## Matching the lattice parameter c of KAlMo2O8 (P-3m1) to a target by changing the pressure

At which pressure does the lattice parameter c of KAlMo2O8 (P-3m1) reach 6.6134 Å, within 0.0200 Å? We answer this with optB88-vdW calculations in SIESTA 5.4.2. Calculations can be done at 0, 1.5, 3, 4.5 and 6 GPa only.

First run: 0 GPa, giving 6.9288 Å. So far the value is too high. We know that pressure usually shortens the lattice parameters. The search therefore moves to 3 GPa and obtains 6.6639 Å.

The last step went the right way but not far enough. The next run is at 4.5 GPa. It gives 6.5761 Å. The search ends without a match. The target of 6.6134 Å sits between the results for 3 GPa and 4.5 GPa. These settings are adjacent, and neither result is close enough. The best is 4.5 GPa, giving 6.5761 Å. Interpolating linearly gives an estimate of about 3.9 GPa.